The aim of this part was to find the strain along [001] under uniaxial stress at which the density of Al4CuAu (I422) reached 6.411 g/cm³, within 0.007 g/cm³. To answer this, calculations were run with PBEsol in VASP. For this question, the available settings were -1, 0, +1 and +2 %, and each run used one of these values.

The first run, at 0 %, gave 6.424 g/cm³. At this point the value was too high. From physics, stretching a crystal usually lowers its density. Following this, +1 % was run next and gave 6.389 g/cm³. The search stopped with no setting inside the tolerance. Between the neighbouring settings 0 % and +1 % the result passed 6.411 g/cm³, but neither point was near enough. The closest was 0 %, which gave 6.424 g/cm³. Drawing a straight line between the two results gave roughly +0.4 % for the target.